### Adjusting pressure to reach a target lattice parameter a in SiGe (Pmma)

Target for this search: a lattice parameter a of 3.9157 Å for SiGe (Pmma), within 0.0040 Å, set by choosing the pressure. The runs are done with PBEsol in VASP. For now, the runs are limited to the settings 0, 1.5, 3 and 6 GPa.

Starting at 1.5 GPa, the calculation gives 3.8950 Å. The value so far is too low. Because pressure usually shortens the lattice parameters, the next run uses 0 GPa, which gives 3.9179 Å. Being within the tolerance, this result concludes the search. Between the runs, an interpolation puts exactly 3.9157 Å at about 0.14 GPa.